Screening crystals of space group Pm by band gap

Which of 13 crystals of space group Pm has a band gap of 2.964 eV, within 0.100 eV? To find out, I calculated the band gap of the candidates one at a time with PBE in CP2K. For the structures themselves, I relied on an earlier relaxation with PBEsol.

The known values of mean atomic mass for the candidates are these:

```
candidate      mean atomic mass (u)
NaAgH2O2                       27.5
ZrHf2TiO8                      52.0
Ge2SiN4                        32.8
ScIn3N4                        55.7
Ni2PdPtSi2Ge2                  77.5
Sn4Te2Se3S3                    88.6
In3AsP2                        80.2
WSiO5                          41.7
Hf2TiCo3SiGe2                  83.9
Mg2Sc2AlGaO8                   25.9
Si2Ge3SnN8                     36.1
Cu4BiAsP2S4                    60.7
YAl2Ga4InN8                    40.5
```

To choose the next candidate, I relied on earlier results for crystals of space group Pm: those with a higher mean atomic mass mostly show a smaller band gap.

The search began with Ni2PdPtSi2Ge2, which gave 0.000 eV. That is too low, so I took a crystal with a lower mean atomic mass next: Ge2SiN4, with a mean atomic mass of 32.8 u. It gave 3.032 eV. This is the crystal sought. The search took two runs in total.